Here we search 10 point defects in crystals that contain tellurium for one whose change in volume per atom comes to 1.392 % within 0.100 %. Calculations with LDA in Quantum ESPRESSO 7.5 are run for one candidate at a time. The following table gives, for each candidate, the distance to the site's neighbours found in earlier calculations.

```
candidate,crystal structure,defect,mean distance to neighbours (Å)
Na6MnTe4,P6_3mc,12.5% Sb,2.55
Hg6TeSe3S2,P3m1,"Br-doped, cell of 48 atoms",2.92
TiMoTe4,P-6m2,"25% Sb, +1.5% biaxial strain in the (0001) plane",2.72
MoTe2,P6_3/mmc,25% In,3.06
PtTe2,CdI2 type,16.7% Sb,2.66
Ga4Te3Se,P3m1,25% Cd,2.71
Cd2TeSe,P3m1,"Sb-doped, cell of 36 atoms",2.70
Hg4TeSe2S,Amm2,25% Cu,2.41
Cd6TeSe5,R3,"Hg-doped, cell of 24 atoms",2.67
Cd5Te4S,R3m,25% Sb,2.76
```

Among point defects in crystals that contain tellurium, earlier results show that the change in volume per atom is mostly larger when the distance to the site's neighbours is larger. This guided which candidate we tried.

The first candidate is Hg4TeSe2S with 25% Cu, and its change in volume per atom comes out as -9.243 %.

Since we are below the target, we look for a larger distance to the site's neighbours. For Br-doped Hg6TeSe3S2 it is 2.92 Å, and the result is 1.448 %.

This is the crystal we were looking for, so the search ends here after two runs.